# Tuning the density of Zr2SO3 (Pmm2) by biaxial strain in the (001) plane

Calculations with PBE in VASP were used to determine at which biaxial strain in the (001) plane the density of Zr2SO3 (Pmm2) came to 4.269 g/cm³, within 0.006 g/cm³. Runs could be performed only at -2, -1, 0, +1 and +2 %.

At -2 %, the first run gave 4.344 g/cm³.
The value so far was too high. Since stretching a crystal usually lowers its density, the next run used 0 %, which gave 4.287 g/cm³.
A linear estimate from the last two runs put the target at about +0.6 %, so the next run was made at the nearest available setting, +1 %. It gave 4.258 g/cm³.
The target of 4.269 g/cm³ lay between the results for 0 % and +1 %, which were neighbouring settings, but neither result was within the tolerance. The closer of the two was +1 %, with 4.258 g/cm³. A straight line between the two results reached the target at about +0.6 %.